**Locating the thickness of a film with (11-20) faces that yields a desired mean nearest-neighbour distance for MgZnCdO3 (P3m1)**

This section locates the thickness of a film with (11-20) faces at which the calculated mean nearest-neighbour distance of MgZnCdO3 (P3m1) equals 1.9315 Å, within 0.0060 Å. All runs use PBEsol in VASP 6.6.1. Runs can be carried out only at 4.6, 6.2, 7.7 and 9.3 Å, with no intermediate settings.

At 9.3 Å, the initial calculation yields 2.0394 Å. The opening run at the edge of the range produced a value that is too high. With one side excluded, the search continues at 7.7 Å, which yields 1.9772 Å. The step was too small, though correctly directed. The next run, at 6.2 Å, gives 1.9662 Å. The result moved toward the target without reaching it. A run further on, at 4.6 Å, returns 1.9280 Å. No further adjustment is required, as this result meets the tolerance.